Screening crystals that contain nitrogen for a chosen shear modulus

In this exercise, the shear modulus of 11 crystals that contain nitrogen is calculated candidate by candidate with PET-OMat-S in UPET 0.3.1, until one is found at 103.89 GPa within 4.00 GPa. Earlier work has established the formation energy of all candidates. The values are as follows.

| candidate | structure | formation energy (eV/atom) |
|---|---|---|
| Y2ScInN4 | R-3m | −1.298 |
| ZrHfN | Pm | −1.305 |
| In4B4As3PN4 | P3m1 | −0.089 |
| Ga7As2P3N2 | Imm2 | −0.235 |
| ZrCr3N4 | Cmmm | −0.768 |
| TaCrN2 | P3m1 | −0.666 |
| Zr2WMo3N6 | P3m1 | −0.704 |
| V3Mo2N5 | R-3m | −0.699 |
| Hf3Nb2C2N3 | Imm2 | −1.229 |
| AlBAsN | Pmm2 | −0.206 |
| Ta4CN | P2_1/m | −0.749 |

Since earlier results for crystals that contain nitrogen show that a higher formation energy mostly accompanies a lower shear modulus, we let the formation energy guide the choice.

The search starts at ZrCr3N4, whose calculated shear modulus is 133.28 GPa. Too high a value calls for a higher formation energy. The next candidate is TaCrN2, at −0.666 eV/atom, and it yields 43.38 GPa. A linear estimate from the last two results places the target near a formation energy of −0.735 eV/atom. The closest remaining candidate is Ta4CN, with −0.749 eV/atom. It yields 105.35 GPa. The value is within the tolerance of the target, and this crystal is the one sought.